TiO2 (Pbca): the share of Ti replaced by V is sought at which the net spin moment per atom equals 0.168 μB within 0.010 μB. Runs use WC in SIESTA 5.4.2. Before these calculations, all structures had been relaxed with r2SCAN. Runs are available only at 37.5, 50, 87.5 and 100 %.

The search begins at 87.5 %, with a result of 0.292 μB.

Since the value is too high and a single run gives no direction, the next run is at 50 %. Result: 0.167 μB. The target was 0.168 μB. This result is within tolerance, and the search stops here.